# Which of the bismuth-doped crystals has the substitution energy we want

Among 12 bismuth-doped crystals, I searched for one with a substitution energy of 1.52 eV, within 0.20 eV. The calculations used PBE+D3(BJ) in GPAW, one candidate per run. I looked up the change in volume per atom for each candidate in earlier calculations. The table below lists them.

| candidate | crystal structure | defect | change in volume (%) |
|---|---|---|---|
| WTeSe | P-6m2 | Bi-doped, cell of 24 atoms | 1.4 |
| WMo3Se2S6 | Pmm2 | Bi-doped, cell of 24 atoms | 2.6 |
| TaMoS4 | P-6m2 | Bi-doped, cell of 24 atoms | 5.2 |
| Ga2SeS | P-6m2 | Bi-doped, cell of 32 atoms | 2.7 |
| HfTeS | P3m1 | Bi-doped, cell of 27 atoms | -0.4 |
| TiSn3Se8 | P-3m1 | Bi-doped, cell of 36 atoms | 0.6 |
| GeSn3Se8 | P-3m1 | Bi-doped, cell of 36 atoms | -0.3 |
| Sn2SeS3 | P2/m | Bi-doped, cell of 24 atoms | 1.5 |
| CrSiTe3 | R-3 | Bi-doped, cell of 30 atoms | 1.7 |
| Mo2Se3S | P-6m2 | Bi-doped, cell of 36 atoms | 3.3 |
| TaWMo2Se8 | P3m1 | Bi-doped, cell of 36 atoms | 0.6 |
| HfTiSe2S2 | Pm | Bi-doped, cell of 24 atoms | 1.2 |

Earlier results for bismuth-doped crystals show that those with a larger change in volume per atom mostly have a higher substitution energy. I used that to choose among the candidates.

1. The search began with Bi-doped Ga2SeS. That gives 2.58 eV.
2. The result is above the target. I moved to a crystal with a smaller change in volume per atom, Bi-doped Sn2SeS3 with 1.5 %. It comes out at 1.41 eV.

So this is the crystal that meets 1.52 eV.